## Which biaxial strain in the (010) plane puts the density of SrCu2N2 (P2/m) where we want it

At what biaxial strain in the (010) plane does SrCu2N2 (P2/m) reach a density of 5.502 g/cm³, to within 0.010 g/cm³? Calculations with PBE in the unnamed plane-wave code can settle this. The settings available are -1.5, -0.75, 0, +0.75 and +1.5 %. No other values can be run.

The first run, at -1.5 %, gives 5.745 g/cm³. At this point the result is too high. The physics helps here: stretching a crystal usually lowers its density. So 0 % is the sensible next step, and it returns 5.624 g/cm³.

Drawing a straight line through the last two points puts the target near +1.51 %. The closest setting I can use is +1.5 %, and it gives 5.495 g/cm³. That is within the tolerance, so the search stops here.